Which pressure brings the mean nearest-neighbour distance of Rb2Se (antifluorite) to 3.4092 Å? We accept results within 0.0100 Å. Each run is done with VASP 6.6.1 at the PBEsol level. The list of possible settings is fixed: 0, 1, 2 and 4 GPa. Runs at other settings are not possible.

Starting point: 0 GPa. This gives 3.4448 Å.

The search stands at a value that is too high. It is known that pressure usually brings the atoms closer together. Following that, the next setting is 2 GPa. It gives 3.3290 Å.

Drawing a straight line through the last two results gives about 0.6 GPa. The next run is at 1 GPa, the nearest option. The result is 3.3801 Å.

No setting reaches the target of 3.4092 Å. The results for 0 GPa and 1 GPa lie on either side of it. Neither is within the tolerance. The closest is 1 GPa, with 3.3801 Å. A straight line between the two results reaches the target at about 0.6 GPa.

The table below lists every run described above, in the order it was made.

```
pressure (GPa)  mean nearest-neighbour distance (Å)
0                                            3.4448
2                                            3.3290
1                                            3.3801
```